How the biaxial strain in the (100) plane changes the band gap of Ga2Ru (Fddd)

Which biaxial strain in the (100) plane gives Ga2Ru (Fddd) a band gap of 0.166 eV? We accept any result within 0.010 eV. To find out, we run r2SCAN calculations in the unnamed code. Keep in mind that only a few settings are available. They are -2, -1, 0 and +1 %.

The first run is at -2 %. It gives 0.453 eV.

The first run sat at one end of the range of settings, and its result came out too high. That leaves settings on one side only. The next run, at -1 %, gives 0.364 eV.

The last two runs define a straight line. That line hits the target near +1.2 %. We run at +1 %, the nearest setting, and obtain 0.170 eV.

This result is within the tolerance. No more runs are needed.

Every run we made so far appears in the table below. The runs are listed from first to last.

```
strain (%)	band gap (eV)
-2	0.453
-1	0.364
1	0.170
```